The question addressed here was at which pressure the density of ZnCdAsCl (R3m) would equal 4.837 g/cm³ to within 0.010 g/cm³. It was answered with PBEsol calculations in GPAW. The grid of settings comprised 0, 0.5, 1, 1.5 and 2 GPa only.

The initial setting was 0 GPa, giving 4.717 g/cm³. The result was too low. It is known that pressure raises the density. The search therefore moved to 0.5 GPa, and this run gave 4.796 g/cm³. The change was in the right direction but insufficient. Continuing to 1.5 GPa gave 4.923 g/cm³. A straight line through the last two runs reached the target at about 0.82 GPa. The nearest available setting was 1 GPa, which gave 4.863 g/cm³. Between 0.5 GPa and 1 GPa, two adjacent settings, the results enclosed the target of 4.837 g/cm³, but neither came within the tolerance. The closer of the two was 1 GPa, which gave 4.863 g/cm³. By linear interpolation, the target would be reached at about 0.81 GPa.

The following table summarizes every run carried out for this section, in chronological order.

```
pressure (GPa)  density (g/cm³)
0                         4.717
0.5                       4.796
1.5                       4.923
1                         4.863
```